Using VASP with PBEsol, we search for the thickness of a film with (100) faces that brings the mean nearest-neighbour distance of TaP2 (C2/m) to 2.410 Å within 0.003 Å. Runs can be carried out only at 3.9, 7.7, 11.6 and 15.4 Å, with no intermediate settings.

We start at 15.4 Å and obtain 2.419 Å.
The first run used a setting at one end of the available range and gave a value above the target, so only settings on one side remain. The next run, at 7.7 Å, gives 2.388 Å.
Since the results at 7.7 Å and 15.4 Å bracket the target, we run at 11.6 Å, between them, and obtain 2.411 Å.
No further adjustment is required, as this result meets the tolerance.